### Crystals of space group F-43m screened for a wanted longitudinal speed of sound

Which of 10 crystals of space group F-43m has a longitudinal speed of sound of 7.335 km/s, within 0.200 km/s? We calculated the longitudinal speed of sound with PBEsol in Quantum ESPRESSO 7.5, one candidate at a time. We list below the mean nearest-neighbour distance of each candidate. The values come from earlier calculations.

```
candidate   mean nearest-neighbour distance (Å)
ZnIn4CdO8                                2.1215
Li2AlRu                                  2.5684
Sc4ZnCdO8                                2.0727
MgZnGa4O8                                1.9775
BaSrTiSnO6                               2.1443
Mg4SiSnO8                                1.8721
Li2GaRh                                  2.5591
MgZnAl4O8                                1.9238
Li2AlAg                                  2.6962
ZrSi4GeN8                                1.8984
```

The choice of candidates followed a trend from earlier results for crystals of space group F-43m. In these, the longitudinal speed of sound mostly falls as the mean nearest-neighbour distance rises.

For Mg4SiSnO8, the first candidate, the longitudinal speed of sound is 7.921 km/s. The value is too high. The next candidate, MgZnGa4O8, has a larger mean nearest-neighbour distance of 1.9775 Å and gives 7.195 km/s. This is the crystal that was sought.